# Search over thickness of a film with (100) faces for a chosen density of states near the Fermi level in MnAlGe (P4/nmm)

At which thickness of a film with (100) faces does the density of states near the Fermi level of MnAlGe (P4/nmm) come to 0.822 states/eV per atom, within 0.020 states/eV per atom? Calculations with vdW-DF2 in SIESTA are used to answer this. Each structure had first been relaxed with PBE. Calculations are available only at the following settings: 3.9, 5.8, 7.8 and 9.7 Å.

At 9.7 Å, the first run yields 0.523 states/eV per atom. With the first value too low at an end of the available range, all remaining settings lie on one side of it. Next comes 7.8 Å, at which the result is 0.624 states/eV per atom. Continuing in the same direction, the next run is made at 5.8 Å, and gives 0.820 states/eV per atom. That is close enough to 0.822 states/eV per atom, and no further runs are made. In total three runs were needed.